Which pressure brings the mean nearest-neighbour distance of Ge2PbC (P3m1) to 2.2199 Å? We accept results within 0.0020 Å. Each run is done with VASP at the rev-vdW-DF2 level. Runs are only possible at 0, 2, 4 and 6 GPa.

Starting point: 0 GPa. This gives 2.2492 Å.

The last result is too high. The relevant physics is that pressure usually brings the atoms closer together. 4 GPa lies on the side this suggests. Its result is 2.2192 Å.

This value is close enough to the target of 2.2199 Å. The search took two runs.